## Finding the biaxial strain in the (0001) plane at which NbP (WC type) reaches a target density

Calculations with PBEsol in VASP 6.6.1 are used to find the biaxial strain in the (0001) plane at which the density of NbP (WC type) equals 6.613 g/cm³ to within 0.006 g/cm³. Only the settings 0, +0.5, +1 and +1.5 % were available for the runs.

At +1 %, the first run yields 6.528 g/cm³. It is known that stretching a crystal usually lowers its density. With the present value too low, the next run therefore uses +0.5 %, which yields 6.568 g/cm³. The last two runs, joined by a straight line, place the target at about -0.06 %. At 0 %, the nearest setting to that, the result is 6.609 g/cm³. Since this result is close enough to the target of 6.613 g/cm³, the search ends.